Goal: find which of 9 films that contain silicon has an ionisation energy of 5.351 eV, within 0.100 eV. We calculate the ionisation energy one candidate at a time with HSE06 in the unnamed code. Before these calculations, another method, r2SCAN, relaxes the crystal structures. The band gaps of the candidates come from earlier calculations and are listed below.

\begin{tabular}{lrrr}
\hline
candidate & crystal structure & film & band gap (eV) \\
\hline
MgGa2SiN4(100) & I-42m & 6.8 Å & 0.71 \\
BaSrSi4(110) & C222\_1 & 20.0 Å & 0.28 \\
Zr2TaSiC4(11-20) & P3m1 & 6.8 Å & 0.44 \\
ThHfSi2O8(100) & I-4m2 & 3.4 Å & 5.20 \\
Si5C3(11-20) & P3m1 & 6.3 Å & 0.18 \\
Si2GeSn(11-20) & R3m & 4.1 Å, H-capped & 2.74 \\
Cu2SiTe3(100) & Imm2 & 4.2 Å & 1.51 \\
CuSiAsS(11-20) & R3m & 7.5 Å & 1.25 \\
Si6GeC(11-20) & R3m & 3.7 Å & 1.07 \\
\hline
\end{tabular}

Earlier results for films that contain silicon show that those with a larger band gap mostly have a higher ionisation energy. This guides the choice of candidates.

We begin the search at Cu2SiTe3(100), which yields 5.223 eV. Below target, so a larger band gap is next: Si2GeSn(11-20) (2.74 eV) gives 5.389 eV. The result meets the target of 5.351 eV, so this crystal is the answer.